One at a time, 12 crystals of four elements are calculated with HSE03 in VASP until one has a band gap of 1.25 eV, within 0.20 eV. The structures had been relaxed beforehand with PBEsol.

Known in advance for every candidate is its mean atomic mass, given here.

```
candidate           mean atomic mass (u)
Li3TaTe2Se2 (Cmm2)                    77
MgSnPbSe3 (P3m1)                      98
Cs2SnPbI6 (P4/mmm)                   135
Y2Sc2InN5 (Cm)                        45
Sr2HfTiO6 (P4/mmm)                    50
Si2GeSnO8 (P-4m2)                     31
Zn2HgTeS2 (P3m1)                      87
CsRbGeI6 (F-43m)                     117
AlGaInAs3 (P3m1)                      73
BaSrHf2O6 (P4/mmm)                    68
ZrPbSeO2 (P4/mmm)                     82
Mg2HgTe2Se (I-4m2)                    97
```

Among crystals of four elements, a higher mean atomic mass has mostly gone with a smaller band gap in earlier results. The search uses this as a guide, within crystals of four elements. First candidate: Zn2HgTeS2. It gives 0.00 eV. Too low. The next candidate should have a lower mean atomic mass, so BaSrHf2O6 (68 u) is tried. It gives 4.90 eV. Joining the last two points with a straight line gives a mean atomic mass near 82 u. ZrPbSeO2, with 82 u, is nearest among the rest and gives 1.35 eV. This crystal is the one sought. The search is complete after three runs.